Calculations with r2SCAN in the unnamed plane-wave code determine the pressure at which the product of resistivity and mean free path of NbSiAs (P4/nmm) comes to 50.2 ×10⁻¹⁶ Ω m², within 0.3 ×10⁻¹⁶ Ω m². Runs are available only at 0, 2, 4 and 6 GPa.

The run at 0 GPa comes first and gives 50.7 ×10⁻¹⁶ Ω m². With the extreme setting, the first result was too high. The search therefore continued on the one remaining side with 2 GPa, which gave 49.4 ×10⁻¹⁶ Ω m². The search ends without a match. The target of 50.2 ×10⁻¹⁶ Ω m² lies between the results for 0 GPa and 2 GPa, which are adjacent settings. Neither is within the tolerance. The nearer one is 0 GPa, with 50.7 ×10⁻¹⁶ Ω m², and linear interpolation puts the target at about 0.8 GPa.